Which of 12 crystals of space group R-3m has a band gap of 6.553 eV, to within 0.200 eV? The band gap is calculated for one candidate at a time, with GLLB-SC in GPAW. The geometries come from an earlier relaxation with r2SCAN. For every candidate, the mean atomic mass is already known and is given in the following table.

```
candidate   mean atomic mass (u)
YTlS2                       89.4
SrCN2                       31.9
SrCaTe2                     95.7
Mg2NCl                      24.5
LiCoO2                      24.5
Pb4TeSe3                   149.2
SrHgO2                      80.1
ZnGeN2                      41.5
CdPb3Te2S2                 131.7
Zn2GaIn3O8                  48.1
Cs2LiInCl6                  60.0
CaCN2                       20.0
```

Among crystals of space group R-3m, a higher mean atomic mass has mostly gone with a smaller band gap in earlier results. This helps us decide which candidate to try. The first candidate is LiCoO2, whose band gap comes out at 2.534 eV. Since the value is too low, we try CaCN2, whose mean atomic mass is lower at 20.0 u. The result is 6.674 eV. The target of 6.553 eV is met within the tolerance, so this is the crystal we wanted.